Among 8 crystals of space group R3m, one with a minimum direct gap of 0.332 eV (tolerance 0.040 eV) is sought. Candidates are calculated one by one using optB88-vdW in CP2K.

For each candidate, the formation energy from earlier calculations is as follows.

```
candidate,formation energy (eV/atom)
GeSnTeSe,-0.30
MoTeS,-0.58
ZnCdTeSe,-0.55
Al6GaSbAs6,-0.53
Ga2B3As5,0.08
Cd3PbS4,-0.71
ScInAsCl,-1.04
GeSnBi2Te5,-0.21
```

Earlier results for crystals of space group R3m show that those with a higher formation energy mostly have a smaller minimum direct gap. This guides the choice of candidates.

GeSnTeSe is calculated first and gives 0.593 eV. The value exceeds the target. Next is GeSnBi2Te5, which has a higher formation energy (-0.21 eV/atom). Result: 0.402 eV. Too high. Moving to a higher formation energy, Ga2B3As5 (0.08 eV/atom) is calculated and yields 0.273 eV. Search stopped. Judging by the results and the rule that guided the search, the formation energy of the wanted crystal should lie between -0.21 eV/atom and 0.08 eV/atom. None of the candidates left untried has a formation energy in that range. The closest result came from Ga2B3As5, at 0.273 eV. In total, three runs were made.